# Finding the biaxial strain in the (001) plane that gives Ti5NbC2N2 (C2) a wanted volume per atom

At which biaxial strain in the (001) plane does the volume per atom of Ti5NbC2N2 (C2) reach 11.551 Å³, within 0.030 Å³? This is answered with PET-OMat-S calculations in UPET. The calculations are limited to -2, -1, 0, +1 and +2 %, and no other settings are possible.

Starting at 0 %, the value comes out as 11.868 Å³.

The value so far is too high. Since stretching a crystal usually gives it more volume, the next setting should lie on the side that corrects this, so the next run uses -1 %. It gives 11.710 Å³.

A straight line through the last two runs reaches the target at about -2.0 %. The nearest available setting is -2 %, which gives 11.551 Å³.

With this, the target 11.551 Å³ is met within the tolerance. The search is complete.